This entry records a search for the biaxial strain in the plane normal to [001] at which ZnSiP2 (chalcopyrite) attains an energy above the undeformed crystal of 8 meV/atom to within 1 meV/atom, using PBE in the unnamed code. For this question the available runs cover +0.75, +1.5, +2.25 and +3 % only.

The opening run is made at +1.5 % and comes out at 4 meV/atom.
The value so far is too low, and since the energy rises as the crystal is deformed further, the next setting to try is +2.25 %, which gives 8 meV/atom.
The result lies within the allowed deviation from the target, so the search ends after two runs.